Question: at which share of O replaced by S does the maximum gap near the Fermi level of Ca3SiO (Imma) reach 0.76 eV, within 0.01 eV? We answer this with HSE06 calculations in the unnamed code. Runs are only possible at 0, 8.33, 12.5 and 25 %.

We start at 12.5 %. The result is 0.80 eV. This is too high. One run does not show which way to go, so we try 0 % next. It gives 0.59 eV. From a linear estimate, the target lies at about 10.1 %. We pick 8.33 %, the nearest available setting, and get 0.73 eV. The search ends without a match. The target, 0.76 eV, falls between the results for the neighbouring settings 8.33 % and 12.5 %. Both miss it by more than the tolerance. 8.33 % comes closest, at 0.73 eV. Interpolating linearly gives about 10.1 %.